Runs with LDA in the unnamed plane-wave code are used to locate the uniaxial strain along z at which the energy above the undeformed crystal of BaTiO3 (cubic perovskite) equals 1.6 meV/atom, within 0.5 meV/atom. Available settings for the runs: +0.6, +1.2, +1.8, +2.4 and +3 %. No other values can be run.

Run 1, at +0.6 %, gives 0.5 meV/atom.
The value is too low. The energy rises as the crystal is deformed further, so the search moves to +1.8 %, which gives 4.1 meV/atom.
The target lies between the results at +0.6 % and +1.8 %. Next run at +1.2 %, between them: 1.8 meV/atom.
That meets the target 1.6 meV/atom within tolerance. Search stopped after three runs.

For reference, the full sequence of runs is tabulated below.

```
strain (%)  energy above the undeformed crystal (meV/atom)
0.6                                                    0.5
1.8                                                    4.1
1.2                                                    1.8
```